At what pressure does the lattice parameter a of CsLaCl4 (R-3m) reach 4.98 Å, within 0.01 Å? Calculations with PBE in GPAW 26.7.0 answer this. The available settings are 0, 1.5, 3, 4.5 and 6 GPa. No others can be computed.

We start at 0 GPa and get 5.13 Å. So far the result is too high. We know that pressure usually shortens the lattice parameters. That points to 1.5 GPa, which gives 5.05 Å. A straight line through the last two results points to 2.8 GPa. The nearest setting we can use is 3 GPa. It gives 4.98 Å. Close enough to the target of 4.98 Å. The search ends after three runs.